The goal here is to find, among 11 crystals that contain aluminium, one with a shear modulus of 95.96 GPa, within 3.00 GPa. Candidates were calculated one after another with PET-MAD-S 1.6 in UPET 0.3.1.

Below, each candidate is listed with its mean nearest-neighbour distance as found in earlier calculations.

```
candidate   structure  mean nearest-neighbour distance (Å)
AlGa4As4N         R3m                                 2.29
AlGa5As3N3         Pm                                 2.12
GaAlN2         Pmn2_1                                 1.90
AlPd3Pb2         R-3m                                 2.75
AlGaAg2O4       P-3m1                                 1.99
AlInBSb3           Cm                                 2.45
Al2GaSb2As         Cm                                 2.54
LiAl2AgSe4        I-4                                 2.45
Y3Sc2AlN6          Cm                                 2.22
TiAlN2          P-4m2                                 1.92
AlInS3       P6_3/mmc                                 2.43
```

Among crystals that contain aluminium, a larger mean nearest-neighbour distance has mostly gone with a lower shear modulus in earlier results, and the search uses this.

First in line is AlGa4As4N. Its shear modulus is 23.74 GPa. The result lies below the target. We therefore moved to a smaller mean nearest-neighbour distance and tried GaAlN2 (1.90 Å), which gives 118.66 GPa. A straight-line estimate through the last two results lands at a mean nearest-neighbour distance of about 1.99 Å. Since AlGaAg2O4, at 1.99 Å, is closest among the rest, it was run next and gave 53.60 GPa. A linear estimate from the last two results points to a mean nearest-neighbour distance near 1.93 Å. The closest remaining candidate is TiAlN2, at 1.92 Å, which yields 96.80 GPa. That settles it. This crystal is the one looked for, after four runs in total.